The search determines the share of Te replaced by Se at which the maximum zone-centre vibration frequency of Ga2TeS (single layer) reaches 345.0 cm⁻¹ to within 2.0 cm⁻¹, using PBEsol calculations in GPAW 26.7.0. Results are available solely for 0, 33.3, 66.7 and 100 %.

Run one, at 33.3 %, gives 326.1 cm⁻¹.

This is too low, and the direction is not yet known, so a second run is made at 66.7 %, giving 336.2 cm⁻¹.

A straight line through the last two runs reaches the target at about 96 %, and the nearest available setting, 100 %, gives 345.7 cm⁻¹.

The target of 345.0 cm⁻¹ is thus met within the tolerance.